Finding a wanted effective electron mass among crystals of space group Pm

I sought, among 11 crystals of space group Pm, a crystal with an effective electron mass of 0.15 mₑ within 0.03 mₑ. The effective electron mass was computed with PBEsol in GPAW, one candidate at a time.

The following table summarises the band gap of each candidate, taken from calculations carried out earlier.

```
candidate	band gap (eV)
BaSnC2S2N2Cl2	2.46
ZrSiGeN4	2.07
HfGe5N8	1.59
Mg3Cd5O8	0.54
Cs4ZnHgCl8	3.14
Al3In2B3N8	1.89
Zn7CdTe4Se2S2	0.38
WPbO5	0.91
Mg2Cd2HgSe4S	0.49
GaIn3S4	1.08
Zn4TeSeS2	0.59
```

Earlier results for crystals of space group Pm show that those with a larger band gap mostly have a larger effective electron mass. I use this to guide the choice of the next candidate.

A first calculation, for HfGe5N8, gives 0.25 mₑ. Too high. The next choice is therefore GaIn3S4, with a smaller band gap of 1.08 eV. Its result is 0.26 mₑ. The result for GaIn3S4 does not follow the rule of thumb and lies further from the target. The band gap is therefore not the only factor, and I continue. As the value is too high, I went on to Zn4TeSeS2, whose band gap of 0.59 eV is smaller. The calculation gives 0.12 mₑ. That matches the target of 0.15 mₑ, and the search among the crystals is complete.